**Finding the pressure that gives Cu (fcc) a chosen product of resistivity and mean free path**

The question is which pressure brings the product of resistivity and mean free path of Cu (fcc) to 6.397 ×10⁻¹⁶ Ω m², within 0.020 ×10⁻¹⁶ Ω m². Runs with PBEsol in SIESTA are used to find it. The available runs cover the settings 0, 4, 8, 12 and 16 GPa. No other setting can be run.

At 0 GPa, the result is 6.528 ×10⁻¹⁶ Ω m². The first run was made at an extreme setting. Its result was too high. This left only the settings on one side as candidates. The next choice was 4 GPa, which gave 6.429 ×10⁻¹⁶ Ω m². The result moved toward the target without reaching it. A run further along, at 8 GPa, gives 6.342 ×10⁻¹⁶ Ω m². The settings 4 GPa and 8 GPa are adjacent in the available range. The target, 6.397 ×10⁻¹⁶ Ω m², falls between their results. Neither result is within the tolerance, so no setting meets the target. The nearest result comes from 4 GPa and is 6.429 ×10⁻¹⁶ Ω m². Linear interpolation between the two places the target at about 5.5 GPa.